The aim is a lattice parameter a of 5.08 Å (tolerance 0.01 Å) for ZrTi3Si2Ge2 (Pm), to be reached by adjusting the pressure. All runs are carried out with CP2K 2026.2 at the PBE level. Calculations are available only at the settings 0, 4, 8, 12 and 16 GPa.

The initial run is carried out at 0 GPa and gives 5.17 Å. A value that is too high has been obtained up to this point. Given that pressure usually shortens the lattice parameters, the next run is made at 8 GPa. The result is 5.08 Å. The result agrees with the target, 5.08 Å, to within the tolerance. The search is therefore stopped.